The search covers 12 crystals that contain tellurium. The goal is a volume per atom of 13.97 Å³, within 0.80 Å³. One by one, candidates get a PBE calculation in VASP. Here are the candidates with their mean atomic mass, which is already known.

| candidate | structure | mean atomic mass (u) |
|---|---|---|
| ZrNbTe3 | P-62m | 113.4 |
| MgBe2Te2O | P6/mmm | 52.3 |
| SnTe3 | I4mm | 125.4 |
| Ru3TeC | Pm-3m | 88.6 |
| BeTe2 | CdI2 type | 88.1 |
| SiTe4H | P4/mmm | 89.9 |
| Be3TeO2 | P4mm | 31.1 |
| BiTe4 | P-43m | 143.9 |
| BiTe | P4/nmm | 168.3 |
| Hf3SnTe8 | P-3m1 | 139.6 |
| GeSb4Te4 | P-3m1 | 118.9 |
| Be3Te4 | P-42m | 76.8 |

For crystals that contain tellurium, earlier results point one way. When the mean atomic mass is higher, the volume per atom is mostly larger too. That helps decide which candidate to try.

For SnTe3, the first candidate, the volume per atom is 33.00 Å³. Too high. Be3TeO2 has a lower mean atomic mass, namely 31.1 u, so it comes next. It gives 13.59 Å³. This is the crystal the search was looking for.